At which biaxial strain in the (11-20) plane does the band gap of YGaN2 (P3m1) reach 0.925 eV, within 0.006 eV? We answer this with LDA calculations in SIESTA. Before these calculations, all structures had been relaxed with PBEsol. The calculations can be run at -2.25, -1.5, -0.75 and 0 % and at no other settings.

The first run, at -1.5 %, gives 0.883 eV. Too low, but one run alone gives no direction. A second run at -2.25 % gives 0.837 eV.

A straight line through the last two runs reaches the target at about -0.82 %. The nearest available setting is -0.75 %, which gives 0.924 eV. This matches the target of 0.925 eV within tolerance. The search stops after three runs.